This search uses PBE+D3(BJ) in GPAW to find out at which biaxial strain in the (010) plane the density of WMoSe3S (Pmn2_1) comes to 7.867 g/cm³, within 0.010 g/cm³. For this, the options are -1, -0.5, 0, +0.5 and +1 %, with nothing outside that list.

The search opens with a run at 0 %. The result is 7.926 g/cm³. The current value is too high. It is known that stretching a crystal usually lowers its density, so +0.5 % is the sensible next setting. It gives 7.862 g/cm³. This result is within tolerance, and the search is done. An interpolation between the runs puts the exact value of 7.867 g/cm³ at about +0.461 %.